The target is a Debye temperature of 419.20 K for Mg (hcp), within 1.00 K. The setting to vary is pressure. Each run uses PBEsol in Quantum ESPRESSO. The settings at which a calculation may be performed are restricted to 0, 0.5, 1 and 2 GPa.

At 0.5 GPa, the first run yields 400.52 K. The value is below the target. The direction is not yet known. A second run at 0 GPa gives 393.54 K. A linear estimate from the last two runs points to about 1.84 GPa. The run at 2 GPa is the nearest possible. Its value is 419.14 K. The value is close enough to the target. No further runs are needed.

Below is a summary of all runs. They follow the order in which they were carried out.

<table>
<tr><th>pressure (GPa)</th><th>elastic Debye temperature (K)</th></tr>
<tr><td>0.5</td><td>400.52</td></tr>
<tr><td>0</td><td>393.54</td></tr>
<tr><td>2</td><td>419.14</td></tr>
</table>